Among 13 crystals of space group P-6m2 that contain silver, one with a density of 6.6 g/cm³ is wanted, to within 0.3 g/cm³. The density is obtained for each candidate in turn with r2SCAN, using the unnamed plane-wave code. Each candidate is listed below together with its mean atomic mass, which is already known.

| candidate | mean atomic mass (u) |
|---|---|
| Ag3Rh | 106.63 |
| In7Ag | 113.95 |
| GaAg6Sn | 104.46 |
| AlCu2Ag | 65.49 |
| In2Ni3Ag | 85.60 |
| TlAgTe | 146.62 |
| InCu2Ag | 87.45 |
| Ag6RhIr | 117.79 |
| Y6MgAg | 83.20 |
| TiAgPt2 | 136.47 |
| AlAg | 67.43 |
| AgPd2Sn | 109.86 |
| TiAl2Ag | 52.43 |

For crystals of space group P-6m2 that contain silver, previous results indicate that the mean atomic mass and the density tend to rise together, a higher mean atomic mass mostly accompanying a higher density. The next candidate is chosen with this in mind. The first calculation, for InCu2Ag, yields 8.2 g/cm³. Since the result exceeds the target, AlCu2Ag is chosen next for its lower mean atomic mass of 65.49 u. Its value is 6.8 g/cm³. The crystal sought has therefore been found, after two runs.